The aim here is a work function of 3.882 eV for HfMoCN (P3m1), accurate to 0.003 eV, and the setting to vary is the thickness of a film with (11-20) faces. All runs use PBE in CP2K 2026.2. Before these calculations, the structures had been relaxed with a different method, LDA. The calculations are limited to a fixed set of settings, namely 4.4, 5.9, 7.4 and 8.8 Å, and no values in between are available.

A first run at 4.4 Å yields 3.686 eV.

The first run used a setting at one end of the available range, and its value came out too low. Only settings on one side remain, so the next run uses 5.9 Å. It gives 3.804 eV.

The step helped but fell short, so we push on to 8.8 Å, which yields 3.891 eV.

The target is enclosed by the runs at 5.9 Å and 8.8 Å. A run at 7.4 Å, between the two, gives 3.883 eV.

With this the target of 3.882 eV is reached within the tolerance, and the search ends after four runs.